### Matching a wanted maximum zone-centre phonon frequency without LO shift within crystals of space group P2/m that contain nitrogen

The task is to find which of 8 crystals of space group P2/m that contain nitrogen reaches a maximum zone-centre phonon frequency without LO shift of 658 cm⁻¹ ±3 cm⁻¹. Candidates are run one by one with r2SCAN in VASP 6.6.1.

Earlier calculations give the volume per atom of each candidate:

| candidate | volume per atom (Å³) |
|---|---|
| ScAlIn2N4 | 11.31 |
| YScIn2N4 | 12.86 |
| LuScIn2N4 | 12.58 |
| Y2AlGaN4 | 11.70 |
| Y2ScGaN4 | 12.63 |
| ScAl2InN4 | 10.14 |
| Y2ScAlN4 | 12.30 |
| YScAl2N4 | 10.65 |

Among crystals of space group P2/m that contain nitrogen, those with a larger volume per atom have mostly had a lower maximum zone-centre phonon frequency without LO shift in earlier results. That guides which candidate to try.

1. First up: Y2ScGaN4, giving 631 cm⁻¹.
2. Too low. A smaller volume per atom should help, so the next candidate is Y2AlGaN4, with a volume per atom of 11.70 Å³. It gives 629 cm⁻¹.
3. Y2AlGaN4 breaks the rule of thumb and moves away from the target. The volume per atom isn't everything. As the value fell short of the target, YScAl2N4, whose volume per atom is smaller at 10.65 Å³, was calculated next and gave 697 cm⁻¹.
4. A linear estimate from the last two points gives a volume per atom of about 11.25 Å³. ScAlIn2N4 (11.31 Å³) is nearest and gives 659 cm⁻¹.

This crystal fits, so the search stops.